Which biaxial strain in the (001) plane gives RbBr (rock salt) a band gap of 4.31 eV, within 0.01 eV? Runs with PBE+D3(BJ) in SIESTA 5.4.2 settle it. The search is limited to -1, 0, +1 and +2 %, as runs at other settings are not possible.

First run: +1 %, result 4.37 eV. The result is too high, and a single run cannot tell which way to move. At 0 % it is 4.43 eV. The last two results, joined by a straight line, hit the target at about +2.0 %. A run at +2 %, the nearest setting, gives 4.32 eV. This meets the target of 4.31 eV within the tolerance, and the search ends after three runs.

The runs, in the order in which they were carried out, are as follows.

```json
[
  {"strain (%)": 1, "band gap (eV)": 4.37},
  {"strain (%)": 0, "band gap (eV)": 4.43},
  {"strain (%)": 2, "band gap (eV)": 4.32}
]
```